At which biaxial strain in the (001) plane does the volume per atom of Si10GeSn (Cm) come to 20.95 Å³, within 0.06 Å³? We answer this with PBEsol calculations in VASP 6.6.1. The workflow supports runs at -1.2, 0, +1.2 and +2.4 % and at no other settings.

Our first run is at 0 % and gives 21.28 Å³. So far the result is too high. We know that stretching a crystal usually gives it more volume, and that points the search toward −1.2 %. The run with −1.2 % gave 20.91 Å³. This meets the target of 20.95 Å³ within the tolerance, so no further runs are needed. If we interpolate between the runs, the value of exactly 20.95 Å³ lies at about −1.07 %.